Calculations with PET-OMAD-S in UPET determine the share of Br replaced by I at which the lattice parameter a of YCBr (single layer) comes to 3.741 Å, within 0.005 Å. Settings other than 0, 25, 50, 75 and 100 % are not available.

The first run, at 25 %, gives 3.764 Å. The result exceeds the target, and one run cannot show the way, so a run at 50 % follows. It yields 3.789 Å. By a straight line through the last two results, the target lies at about 2 %. Run at the nearest setting, 0 %: 3.738 Å. This meets the target within the tolerance, and no further runs are needed.